### Matching a required volume per atom within a set of crystals that contain beryllium

Which of 13 crystals that contain beryllium has a volume per atom of 24.913 Å³, within 0.900 Å³? This was determined by calculating the volume per atom of one candidate at a time in VASP with PBE+D3(BJ). The known values of mean atomic mass for all candidates are given in the following table.

```
candidate,structure,mean atomic mass (u)
BeTe,zinc blende,68.3
ZnBe3O4,I-42m,19.6
BeSiN2,P-6m2,16.3
BeI2,Ibam,87.6
TiBeN2,P-6m2,21.2
BeGeN2,P-6m2,27.4
Be2BiBr,P3m1,76.7
Be2PI,P3m1,44.0
BeSO4,F-43m,17.5
BeSnS2,Cm,48.0
Be3CS,P3m1,14.2
Be3HgO4,I-42m,36.5
BeIBr,Ima2,71.9
```

Since earlier results for crystals that contain beryllium show that a larger volume per atom is mostly found together with a higher mean atomic mass, the candidates were chosen accordingly.

Starting with BeSnS2, a value of 19.679 Å³ is found. The value is too low. A candidate with a higher mean atomic mass, BeTe at 68.3 u, was calculated next and yields 21.788 Å³. As the result is below the target, Be2BiBr was chosen next for its higher mean atomic mass (76.7 u). This gives 22.736 Å³. Too low a value is obtained, so the search moves to a higher mean atomic mass. BeI2, at 87.6 u, gives 33.191 Å³. The search is concluded without a match. Based on the results so far and the selection rule used, the sought crystal should have a mean atomic mass between 76.7 u and 87.6 u, but none of the untried candidates falls in that range. The closest result, 22.736 Å³, was obtained for Be2BiBr.